The question considered here is which pressure brings the density of MgZn2O3 (P3m1) to 4.65 g/cm³, to within 0.01 g/cm³. It is answered by calculations in GPAW with PBE. Runs were possible at 0, 2, 4 and 6 GPa only, and the discussion below is confined to these settings.

A first run is made at 0 GPa, yielding 4.57 g/cm³.

At 4 GPa, the calculation gives 4.71 g/cm³. This setting was selected because the preceding value was too low and because pressure raises the density.

A linear estimate based on the last two runs places the target near 2.3 GPa. The closest setting that can be used is 2 GPa, and there the result is 4.65 g/cm³.

As this value is within the tolerance of the target, the search is concluded, having required three runs in total.